This entry searches 15 crystals that contain magnesium for a formation energy of −2.399 eV/atom. A deviation of 0.100 eV/atom is accepted. Each candidate is calculated in turn with PBEsol in VASP 6.6.1. Earlier calculations provide the volume per atom for all candidates. The table gives them.

| candidate | volume per atom (Å³) |
|---|---|
| BaMg2As2 (P-3m1) | 26.42 |
| MgTiAl2O6 (R-3) | 9.92 |
| Mg6Te2SeS3 (Pmm2) | 26.35 |
| LaMgNO (P4/mmm) | 15.07 |
| Mg5CdO6 (R3) | 12.52 |
| MgZn3Hg2Se6 (Cm) | 25.01 |
| MgTa2O6 (P4_2/mnm) | 11.40 |
| MgNi2Ge (Heusler) | 12.41 |
| LiMg2Ge (F-43m) | 18.53 |
| MgCd3O4 (Pm-3m) | 12.38 |
| MgAlInTe2S2 (C2) | 28.26 |
| MgZnPb2Sb4 (I-4) | 34.14 |
| MgGe2B2 (Pnnm) | 14.98 |
| Mg3HgSeS3 (P3m1) | 24.14 |
| MgPb (Pmma) | 25.21 |

For crystals that contain magnesium, the volume per atom and the formation energy tend to rise together. A larger volume per atom usually means a higher formation energy. The search uses this pattern. First, MgGe2B2 is calculated. It gives 0.299 eV/atom. This is above the target. The next candidate should have a smaller volume per atom. The choice is MgTiAl2O6 (9.92 Å³), which gives −3.009 eV/atom. The last two results, joined by a straight line, suggest a volume per atom of about 10.85 Å³. Among those left, MgTa2O6 (11.40 Å³) is closest, and it gives −2.957 eV/atom. The value is too low. The search moves to a larger volume per atom. For Mg5CdO6, with 12.52 Å³, the result is −2.420 eV/atom. With this result the search is complete after four runs. This crystal is the answer.